### Band gap of NaLi3H4 (Pmmm) as a function of biaxial strain in the (100) plane

This section describes a search for the biaxial strain in the (100) plane that brings the band gap of NaLi3H4 (Pmmm) to 3.034 eV, within a tolerance of 0.009 eV. All runs used LDA in FLEUR MaX-R8.1. The crystal structures used here had been relaxed beforehand with PBE. The setting can take only the values -1.5, -0.75, 0, +0.75 and +1.5 %, and no other values were available for the calculations.

Starting at 0 %, we obtain 2.985 eV. This is too low, and a single run does not show in which direction to move, so a second run was made at +0.75 %. It gives 2.942 eV. A straight line through the last two runs reaches the target at about -0.85 %. The nearest available setting is -0.75 %, which gives 3.029 eV. This is within the tolerance, so the search is complete.